We look for the strain along [001] under uniaxial stress that brings the uniaxial stress of Ba3Sn2 (P4_32_12) to -0.528 GPa, allowing a tolerance of 0.050 GPa. The calculations use PBEsol in VASP 6.6.1. Calculations are available only at -1, -0.5, +0.5 and +1 %, so the answer has to be one of these settings.

A first calculation at +1 % yields 0.448 GPa.

The value so far is too high. Since more stretching needs more tensile stress, the next setting to try is +0.5 %, which gives 0.226 GPa.

Fitting a straight line to the last two runs puts the target at about -1.20 %. We take -1 %, as close as we can get, and find -0.506 GPa.

The result is therefore acceptable and no further runs are needed.